Goal: find the pressure at which the volume per atom of LaOs4Sb12 (Im-3) reaches 22.68 Å³, within 0.07 Å³. We run r2SCAN calculations in the unnamed code. We can run the calculations only at 0, 2, 4, 6 and 8 GPa.

The run at 0 GPa gives 24.17 Å³. So far the value is too high, and pressure lowers the volume per atom. This points to 4 GPa as the next setting. It gives 23.37 Å³. Drawing a straight line through the last two points puts the target near 7.5 GPa. At 8 GPa, the nearest option, we obtain 22.70 Å³. This meets the target of 22.68 Å³, so no further runs are needed.